**Search among crystals that contain boron for a prescribed band gap**

The search covers 16 crystals that contain boron, with the aim of finding a band gap of 4.7 eV (tolerance 0.2 eV). Candidates were calculated one after another with mBJ in VASP. All crystal structures were relaxed beforehand with r2SCAN.

Known values of the mean atomic mass for the candidates are as follows.

```
candidate    structure  mean atomic mass (u)
Al2GaB3N6         P3m1                    20
Ga5BN6              R3                    37
Al2BN3          P6_3mc                    18
CdB2H8          P4_2nm                    13
Al3B2P5            R3m                    26
AlIn2BAs4           Cm                    71
Al2InBN4          P3m1                    29
BPO4            P3_121                    18
NaLiB2C2         P-6m2                    13
NaBC          P6_3/mmc                    15
B3SbAsP             Cm                    43
TlCu2BSe4          I-4                    82
Al3B5N8             Cm                    15
Sc3Al3GaBN8         Pm                    26
Ga5B2N7            R3m                    33
Sc2InBN4          P3m1                    34
```

Among crystals that contain boron, a higher mean atomic mass has mostly gone with a smaller band gap in earlier results, and the selection was made accordingly.

The calculation for TlCu2BSe4, taken first, yields 0.5 eV.

To raise the result, a candidate with a lower mean atomic mass was selected: Ga5BN6, with 37 u. It gives 3.4 eV.

This is below the target, so a crystal with a lower mean atomic mass was chosen next: Al3B2P5, whose mean atomic mass is 26 u. It gives 1.7 eV.

Against the rule of thumb, Al3B2P5 lies further from the target. Other factors than the mean atomic mass evidently matter. The search continues. Since the value falls short of the target, CdB2H8 was taken next because of its lower mean atomic mass of 13 u. The result is 6.0 eV.

The result is too high. The next candidate, Al2GaB3N6, has a higher mean atomic mass (20 u) and gives 4.6 eV.

The result matches the target of 4.7 eV within the tolerance, so this is the crystal sought.